Among 12 crystals that contain caesium, one with a minimum direct gap of 4.342 eV, within 0.100 eV, was sought. Each candidate was calculated in turn with HSE06+D3(BJ) in VASP. Before these calculations, the structures had been relaxed with r2SCAN.

The mean atomic mass of each candidate was already known and is listed below.

\begin{tabular}{lrr}
\hline
candidate & structure & mean atomic mass (u) \\
\hline
Cs3Bi & Fm-3m & 151.9 \\
CsSrH3 & cubic perovskite & 44.7 \\
CsI & rock salt & 129.9 \\
CsCaH3 & cubic perovskite & 35.2 \\
CsSnI3 & P4/mbm & 126.5 \\
CsPbBr3 & cubic perovskite & 116.0 \\
CsCdCl3 & cubic perovskite & 70.3 \\
CsBaH3 & cubic perovskite & 54.7 \\
CsPbI3 & cubic perovskite & 144.2 \\
CsSnCl3 & cubic perovskite & 71.6 \\
CsGeI3 & P4/mbm & 117.2 \\
CsPbI3 & P4/mbm & 144.2 \\
\hline
\end{tabular}

For crystals that contain caesium, a higher mean atomic mass had mostly gone with a smaller minimum direct gap in earlier results, and this was used to decide which candidate to try. For CsPbI3 (P4/mbm), the first candidate, the minimum direct gap came out as 2.125 eV. Being too low, the result pointed to a lower mean atomic mass. CsSnCl3 (71.6 u) was calculated next and gave 1.370 eV. Against the rule of thumb, CsSnCl3 took the result further from the target. The mean atomic mass was clearly not the only factor, and the search continued. Since the value fell short of the target, CsCaH3, with its lower mean atomic mass of 35.2 u, was taken next, giving 4.317 eV. The crystal sought had been found, after three runs.